Which pressure gives Ti4FeS8 (C2/m) a lattice parameter a of 10.7152 Å, to a tolerance of 0.0200 Å? Runs with r2SCAN in VASP 6.6.1 settle the question. Runs can be performed only at 0, 2.5, 5 and 10 GPa.

At 0 GPa, the starting point, the result is 11.0954 Å. The search has so far produced a value that is too high. Because pressure usually shortens the lattice parameters, it proceeds to 5 GPa, where the result is 10.8717 Å.

The straight line through the two most recent results meets the target at about 8.5 GPa. The nearest possible setting is 10 GPa, and it gives 10.7066 Å. This falls within the tolerance of the target, so the search ends.